# Finding the biaxial strain in the (10-10) plane that gives La4Zr3O12 (R-3) a desired mean nearest-neighbour distance

At which biaxial strain in the (10-10) plane does the mean nearest-neighbour distance of La4Zr3O12 (R-3) come to 2.1405 Å, within 0.0009 Å? We settle this by calculations with PET-MAD-S 1.6 in UPET. Calculations are available only at the following settings: -1.6, -0.8, 0, +0.8 and +1.6 %.

A first calculation at 0 % yields 2.1469 Å. The value so far is too high. Since stretching a crystal usually moves its atoms apart, the next setting to try is -0.8 %, which gives 2.1404 Å. Since this agrees with 2.1405 Å within the tolerance, the search is complete after two runs.